## TaNbW5Mo (R3m): matching a target strain normal to the plane by adjusting the biaxial strain in the (0001) plane

We want to find the biaxial strain in the (0001) plane that brings the strain normal to the plane of TaNbW5Mo (R3m) to -0.6 %, give or take 0.2 %, using PBEsol in VASP. Runs can be done at -1.6, -0.8, +0.8 and +1.6 %, but not at any setting in between or beyond.

At +1.6 %, the first result is -1.4 %. The current result is too low. Given that a crystal that is stretched in a plane usually gets thinner across it, the setting +0.8 % is the sensible next step, and it yields -0.7 %. This result is close enough, so no further runs are needed.